We want the share of Pt replaced by Au at which Pt (fcc) has a bulk modulus of 227.12 GPa. A deviation of up to 6.00 GPa is acceptable. The calculations use PBEsol in VASP 6.6.1. Only the settings 0, 25, 50, 75 and 100 % are open to us.

At 25 %, the first run yields 257.68 GPa. The value lies above the target. One point does not fix the direction. So we try 75 % next, which gives 200.23 GPa. By a linear estimate, the target lies at about 52 %. The nearest setting available is 50 %, which yields 227.76 GPa. The result is close enough to 227.12 GPa. The search is complete after three runs.

The table lists every run described above, in the order in which it was made.

```json
[
  {"share replaced (%)": 25, "bulk modulus (GPa)": 257.68},
  {"share replaced (%)": 75, "bulk modulus (GPa)": 200.23},
  {"share replaced (%)": 50, "bulk modulus (GPa)": 227.76}
]
```